At which share of In replaced by Al does the lattice parameter c of In2O3 (R-3c) reach 14.88 Å, within 0.08 Å? Calculations with RPBE in GPAW answer this. Calculations are available only at the following settings: 0, 25, 50, 75 and 100 %.

Our starting point is 75 %, which gives 13.60 Å. The result is too low, but one run says nothing about the direction. A second run at 25 % gives 14.40 Å. Since the last step helped but did not go far enough, the next run is at 0 %. It gives 14.90 Å. With 14.90 Å at 0 %, the target of 14.88 Å is reached, after three runs in all.